We searched 12 crystals that contain phosphorus for a crystal whose maximum zone-centre phonon frequency without LO shift equals 500 cm⁻¹ to within 10 cm⁻¹, calculating one candidate at a time with HSE06 in the unnamed plane-wave code. The following table gives the mean atomic mass of each candidate, which was available beforehand.

```
candidate          mean atomic mass (u)
SiPbP2 (I-42d)                    74.31
Ga3PN2 (Cmc2_1)                   44.69
Sr2NiCuP2 (P-6m2)                 59.90
GaRh5P (P4/mmm)                   87.89
Cd2Sn2AsP3 (C2)                   78.76
SiSnP2 (I-42d)                    52.19
CdGeP2 (I-42d)                    61.75
Ga3CuP2S2 (P-4m2)                 49.85
MgSn2P2 (R-3m)                    64.73
Al2In2P3N (Pmm2)                  48.82
GePbP2 (I-42d)                    85.44
MgSnAsP (R3m)                     62.23
```

The choice was guided by earlier results for crystals that contain phosphorus, in which a higher mean atomic mass mostly went with a lower maximum zone-centre phonon frequency without LO shift.

1. The initial candidate, GaRh5P, gave a maximum zone-centre phonon frequency without LO shift of 356 cm⁻¹.
2. The result was too low, so a crystal with a lower mean atomic mass was chosen next: SiPbP2, with a mean atomic mass of 74.31 u. It gave 505 cm⁻¹.

This matched the target of 500 cm⁻¹ within the tolerance, so this crystal was the one being looked for.